We search for the biaxial strain in its plane at which the minimum direct gap of WSeS (single layer) reaches 1.659 eV within 0.030 eV, using r2SCAN calculations in VASP 6.6.1. The available settings are limited to -2, -1, 0, +1 and +2 %.

At 0 %, the first calculation yields 1.796 eV. The result lies above the target, so we probe +2 % to see which way the value moves. This run gives 1.550 eV. A straight line through the last two runs reaches the target at about +1.1 %. The nearest available setting is +1 %, which gives 1.667 eV. The search ends at +1 %, which gives 1.667 eV and thus meets the target.